# Tuning the lattice parameter c of NbWMoSi6 (Imm2) by pressure

To see at which pressure NbWMoSi6 (Imm2) attains a lattice parameter c of 9.6601 Å, within 0.0050 Å, we run a sequence of calculations with MACE-MPA-0 in MACE. It is worth stating the constraint explicitly: the only settings available for runs are 0, 2, 4 and 8 GPa.

Starting at 0 GPa, we find 9.7046 Å.
The value so far is too high. Since pressure usually shortens the lattice parameters, the next setting should lie on the side this indicates, and so we take 4 GPa, which gives 9.6492 Å.
The target lies between the results at 0 GPa and 4 GPa, so we try 2 GPa, which lies between them. It gives 9.6760 Å.
No available setting meets the tolerance. The target of 9.6601 Å lies between the results for the neighbouring settings 2 GPa and 4 GPa, yet both miss it by too much. The nearest is 4 GPa, with 9.6492 Å, and linear interpolation places the target at roughly 3.2 GPa.